**Ge3SnSe2S2 (Pm): the strain along [010] under uniaxial stress required for a given transverse strain**

What strain along [010] under uniaxial stress brings the transverse strain of Ge3SnSe2S2 (Pm) to −0.95 %, within 0.10 %? This was settled by calculations with rev-vdW-DF2, using VASP. Runs can only be carried out at the following settings: -2.4, -1.2, +1.2 and +2.4 %.

The search was started at +1.2 %, where −0.48 % was obtained. It is known that a crystal that is stretched in one direction usually shrinks across it. With the current value too high, the search was therefore moved to +2.4 %, where −1.00 % was found. With this result the target of −0.95 % is reached within the tolerance, and the search was ended after two runs. By interpolation between the runs, exactly −0.95 % would be reached at about +2.28 %.